Which strain along [11-20] under uniaxial stress brings SiTe2 (CdI2 type) to the set Fermi velocity

Goal: find the strain along [11-20] under uniaxial stress at which the Fermi velocity of SiTe2 (CdI2 type) reaches 5.159 ×10⁵ m/s, within 0.020 ×10⁵ m/s. Calculations with rVV10 in the unnamed code answer this. Runs are possible only at -3, -1.5, 0, +1.5 and +3 %.

Starting at 0 %: 5.035 ×10⁵ m/s. Too low. With one point the direction is unknown, so the next run is at +3 %, giving 4.726 ×10⁵ m/s.

Following a straight line through the last two runs, about −1.2 % should hit the target. At −1.5 %, the nearest setting available, the result is 5.066 ×10⁵ m/s. Drawing a straight line through the last two results puts the target near −2.7 %. Next run at −3 %, the nearest available, gives 5.172 ×10⁵ m/s. Close enough to 5.159 ×10⁵ m/s, and the search stops here.